Calculations with Stillinger-Weber in LAMMPS 22 Jul 2025 are made for one candidate at a time, to find which of 9 crystals that contain selenium has a maximum zone-centre phonon frequency without LO shift of 451.80 cm⁻¹ within 7.00 cm⁻¹. The table below lists the bulk modulus of the candidates as known from earlier calculations.

```
candidate,structure,bulk modulus (GPa)
ZnSe,zinc blende,63
Zn3HgTe2Se2,Pm,65
Zn5Te4Se,I-4m2,59
Zn4Hg2SeS5,P3m1,81
Zn6TeSe4S,P3m1,80
CdHg6Te4Se3,R3m,46
CdHg2Se3,Imm2,52
Cd4Hg4SeS7,Pm,63
Zn2Cd2Se3S,Pm,65
```

Earlier results for crystals that contain selenium indicate that a higher bulk modulus mostly comes with a higher maximum zone-centre phonon frequency without LO shift, and the candidates are chosen with this in mind. Zn3HgTe2Se2 is calculated first and yields 318.63 cm⁻¹. Too low a value is obtained, so the search moves to a higher bulk modulus. For Zn4Hg2SeS5, with 81 GPa, the result is 456.53 cm⁻¹. This crystal is therefore the one sought, and the search is ended.